### Dependence of the density of PdTe (rock salt) on the biaxial strain in the (001) plane and choice of a working point

The aim of this experiment is to find the biaxial strain in the (001) plane at which PdTe (rock salt) has a density of 9.09 g/cm³, with a tolerance of 0.01 g/cm³. The runs use r2SCAN+rVV10 in VASP 6.6.1. The possible settings for a run are limited to 0, +0.5, +1 and +1.5 %, so the answer has to be found among these values.

At +1 %, the starting point, the calculation gives 8.96 g/cm³. Because stretching a crystal usually lowers its density, a result that is too low tells us which side to search next. The protocol takes +0.5 % and obtains 9.03 g/cm³. A linear estimate from the last two points puts the target near +0.07 %, so the run is made at 0 %, the closest setting available, and gives 9.09 g/cm³. With this the target of 9.09 g/cm³ is met within the tolerance, and the search is complete.